# Finding the biaxial strain in the (100) plane that gives Ga3InAs4 (Cm) a chosen mean nearest-neighbour distance

The target is a mean nearest-neighbour distance of 2.5332 Å for Ga3InAs4 (Cm). A deviation of up to 0.0010 Å is acceptable. We change the biaxial strain in the (100) plane and calculate with PBE in GPAW 26.7.0. Keep in mind that only a few settings are available. They are -0.8, 0, +0.8 and +1.6 %.

Let us start with 0 %. The result is 2.5173 Å. The current value is too low. Here the physics helps, since stretching a crystal usually moves its atoms apart. The next setting is therefore +0.8 %. It gives 2.5258 Å.

Let us use a straight line through the last two results. It suggests about +1.50 %. The closest setting we can run is +1.6 %. The result there is 2.5328 Å. +1.6 % is the answer. It gives 2.5328 Å, which meets the target of 2.5332 Å. This took three runs.